## The biaxial strain in the (0001) plane required for a chosen strain normal to the plane in GaIn2N3 (P-3m1)

The problem is to find the biaxial strain in the (0001) plane at which the strain normal to the plane of GaIn2N3 (P-3m1) reaches −0.5 %, within 0.1 %. Calculations with PBEsol in Quantum ESPRESSO are used to answer it. Calculations are available only at the following settings: -2, -1, +1 and +2 %.

Starting at −2 %, we obtain 1.0 %. We know from physics that a crystal that is stretched in a plane usually gets thinner across it. With the present value too high, the appropriate next setting is +1 %, and the calculation there gives −0.5 %. This agrees with the target within the tolerance, and the search concludes.